Our task is to find the biaxial strain in the (001) plane at which GaInAsP (Pmn2_1) has an in-plane stress of -1.11 GPa, within 0.20 GPa. Calculations with PET-MAD-S 1.6+D3(BJ), run in UPET 0.3.1, will answer it. Only the settings -2, -1, +1 and +2 % are open to calculation, and no values in between can be tried.

The search opens with a run at -2 %, which gives -2.02 GPa. So far the value is too low. Physics gives a clear hint here: more stretching needs more tensile stress. Following that hint, we move to -1 % and obtain -0.98 GPa. That is close enough to the target of -1.11 GPa, so we stop.